We have 12 films that contain scandium to choose from. We want one with a band gap of 3.98 eV, give or take 0.09 eV. Each candidate is calculated in turn with PBEsol in VASP. Here is the mean nearest-neighbour distance of each candidate, as found in earlier calculations.

```
candidate         crystal structure                    film  mean nearest-neighbour distance (Å)
MgSc2Ga2(100)                P4/mbm                  10.9 Å                                 2.73
Sc2HfNbGa4(110)                   –  8 Å, Hf at the surface                                 2.84
NaSc2AgO4(010)                 C2/m                   4.8 Å                                 2.08
ScAlO3(11-20)                   R3m                   8.0 Å                                 1.87
Sc2GaInO6(10-10)              P-3m1                  11.7 Å                                 2.02
Sc2S3(010)                     C2/m                  21.9 Å                                 2.51
Sc3InN4(11-20)                 R-3m                   8.0 Å                                 2.14
ScIn2Cu3O6(010)                C2/m                   9.8 Å                                 1.89
Sc3Ga2N5(110)                I4/mmm                   8.8 Å                                 2.12
Sc2Se2O(0001)                     –  7 Å, Se at the surface                                 2.40
Sc2AlGaN4(11-20)               P3m1                   6.6 Å                                 1.92
ScHf5(10-10)                  P-62m                  19.1 Å                                 3.04
```

To choose, we use what earlier results show for films that contain scandium. Those with a larger mean nearest-neighbour distance mostly have a smaller band gap.

The first candidate is NaSc2AgO4(010). Its band gap comes out as 1.60 eV.

This is too low, so we go to a crystal with a smaller mean nearest-neighbour distance. That is ScAlO3(11-20), with 1.87 Å. Its result is 3.96 eV.

It meets the target within the tolerance. We have found our crystal.